**Locating a target minimum direct gap among crystals that contain silicon**

Suppose we need a crystal with a minimum direct gap of 0.83 eV, within 0.10 eV, from a set of 13 crystals that contain silicon. Calculations with optB88-vdW in CP2K are done for one candidate after another.

The following table gives the volume per atom of the candidates, as found in earlier calculations.

```
candidate  structure  volume per atom (Å³)
CdSiAs2        I-42d                25.099
Si3Ge7            Cm                22.893
Si11Ge          Pmm2                20.653
SiC             R-3m                11.086
Si3Sn          P-4m2                24.007
SiC3             R3m                 8.233
Si2Ge3Sn        Imm2                24.473
Hf3SiO8         Immm                11.308
Si3Ge3N8         P-6                11.617
Si2SnO6         C222                16.184
HfSiC2           R3m                13.120
Lu2Si2O7        C2/m                12.693
Hf2TiSiO8      I-4m2                11.448
```

In earlier results for crystals that contain silicon, the volume per atom and the minimum direct gap mostly move in opposite directions, those with a larger volume per atom having a smaller minimum direct gap. We follow this trend in choosing. For Si2SnO6, the first candidate, the result is 3.28 eV. Since the result is too high, we move to CdSiAs2, whose volume per atom of 25.099 Å³ is larger. Its result is 0.26 eV. Following a straight line through the previous two results leads to a volume per atom of about 23.416 Å³, so the next candidate is Si3Ge7, at 22.893 Å³. It gives 0.42 eV. Since the result is too low, we move to Si11Ge, whose volume per atom of 20.653 Å³ is smaller. Its result is 0.88 eV. It matches the target of 0.83 eV, and the search stops with this crystal.